## Selecting crystals that contain nitrogen by their elastic constant C12

We sought the crystal among 16 crystals that contain nitrogen whose elastic constant C12 is 96.20 GPa, within 6.00 GPa. The elastic constant C12 was calculated for one candidate at a time with optB88-vdW in CP2K. The following table reports, for each candidate, the formation energy obtained in earlier calculations.

| candidate | formation energy (eV/atom) |
|---|---|
| GeSnN2 (R-3m) | 0.51 |
| ScInN2 (P3m1) | -0.95 |
| HfGeN2 (R-3m) | -0.87 |
| HgSiBiN (P3m1) | 0.46 |
| AgAsN2 (I-42d) | 0.55 |
| SrSiN2 (P4/nmm) | -1.07 |
| Pt2BrN (P-4m2) | 0.36 |
| NbN (NiAs type) | -1.26 |
| InAlN2 (P3m1) | -0.77 |
| HfVN2 (P-6m2) | -1.49 |
| YGaN2 (P-4m2) | -1.01 |
| ZrGeN2 (R-3m) | -0.77 |
| Pt2NCl (P-4m2) | 0.22 |
| NbMoN2 (P-6m2) | -0.92 |
| Hf2CN4 (P-3m1) | -1.43 |
| ZrN (rock salt) | -2.02 |

Earlier results for crystals that contain nitrogen show that those with a higher formation energy mostly have a lower elastic constant C12. This trend guides the choice of candidates.

The first candidate was NbMoN2, with an elastic constant C12 of 168.05 GPa.

With the result above the target, we turned to Pt2NCl, whose formation energy of 0.22 eV/atom is higher. It yielded 63.78 GPa.

Since the value was below the target, we chose a crystal with a lower formation energy. The choice was InAlN2, at -0.77 eV/atom, which gave 98.08 GPa.

It is therefore the crystal that was looked for. The search required three runs.